Search over biaxial strain in the (001) plane for a target volume per atom of HfSiO4 (Cmmm)

Calculations (PET-MAD-S 1.6, UPET 0.3.1) are used to find at which biaxial strain in the (001) plane the volume per atom of HfSiO4 (Cmmm) equals 10.117 Å³, to within 0.030 Å³. Runs are possible only at the following settings: -1.2, 0, +1.2 and +2.4 %.

Starting at −1.2 %, a value of 9.937 Å³ is found. Because stretching a crystal usually gives it more volume, and the value obtained so far is too low, the search was moved to +1.2 %. This run gave 10.273 Å³. A straight line through the last two runs reaches the target at about +0.1 %. The nearest available setting, 0 %, gives 10.101 Å³. This falls within the tolerance, so no further settings were tried.